Which of the 9 crystals that contain niobium has a density of 9.10 g/cm³, within 0.30 g/cm³, is found by calculating candidates in turn with SevenNet-0 in SevenNet. For each candidate, the mean atomic mass is already available:

```
candidate    structure  mean atomic mass (u)
Ti2Nb2Co5Ni     P4/mmm                 63.49
NbCr2CN2          P3m1                 39.49
TaNbW4           F-43m                168.20
TaNbVN3           P3m1                 61.14
ZrNb7             P2/m                 92.70
NbCr2MoN4         Pmm2                 43.61
NbW               Cmmm                138.37
Nb2AlC        P6_3/mmc                 56.20
HfTiNb2N4         P2/m                 58.52
```

For crystals that contain niobium, earlier results indicate that the density is mostly higher where the mean atomic mass is higher. The choice of candidates follows this trend. The search begins with TaNbVN3, which gives 9.65 g/cm³. The value is above the target. The next candidate, Nb2AlC, has a lower mean atomic mass of 56.20 u and yields 6.31 g/cm³. To raise the result, HfTiNb2N4 is taken next, with a higher mean atomic mass of 58.52 u. It gives 8.94 g/cm³. The tolerance is met, and the search ends with this crystal.